# Determination of the pressure at which GeSb2Te4 (I-4m2) attains a prescribed mean nearest-neighbour distance

The aim is to identify the pressure for which the mean nearest-neighbour distance of GeSb2Te4 (I-4m2) equals 2.9734 Å to within 0.0020 Å. This is addressed by calculations with VASP at the r2SCAN level. The settings accessible to the calculations are restricted to 0, 0.5, 1, 1.5 and 2 GPa.

A first run at 0 GPa gives 3.0081 Å.
It is known that pressure usually brings the atoms closer together. With the value so far too high, 1 GPa was therefore calculated next, giving 2.9839 Å.
The last two runs define a straight line that meets the target near 1.43 GPa. The closest setting that can be used is 1.5 GPa, which gives 2.9730 Å.
Since the deviation from 2.9734 Å is within the tolerance, this setting was accepted and the search was terminated after three runs.

All runs described above are listed in the following table in the order in which they were performed.

```json
[
  {"pressure (GPa)": 0, "mean nearest-neighbour distance (Å)": 3.0081},
  {"pressure (GPa)": 1, "mean nearest-neighbour distance (Å)": 2.9839},
  {"pressure (GPa)": 1.5, "mean nearest-neighbour distance (Å)": 2.9730}
]
```